Calculations with MACE-MPA-0+D3(BJ) in MACE are used to identify which of 12 crystals of space group P3m1 has a transverse speed of sound of 1.84 km/s, within 0.10 km/s. The candidates are treated one at a time. The table below lists the candidates together with their mean atomic masses, which are already known.

| candidate | mean atomic mass (u) |
|---|---|
| GaInSb2 | 107 |
| Ga4SbAs2P | 73 |
| Zn3Cd3Se5S | 80 |
| Al6SbAs5 | 55 |
| In4SbAs2P | 95 |
| AlSiCN | 20 |
| Mg3ZnSe4 | 57 |
| Cd3Hg3Se5S | 114 |
| ScAlInN3 | 38 |
| GaAlN2 | 31 |
| Zn3Hg3Te5Se | 126 |
| Al4SbAs2P | 51 |

For crystals of space group P3m1, earlier results indicate that the transverse speed of sound is mostly lower where the mean atomic mass is higher. The choice of the next candidate follows this.

The first crystal calculated is Al6SbAs5, with the result 2.92 km/s. As the value exceeds the target, the next candidate is chosen with a higher mean atomic mass. This is Zn3Cd3Se5S (80 u), which yields 1.79 km/s. The search is complete, since this crystal meets the target, 1.84 km/s.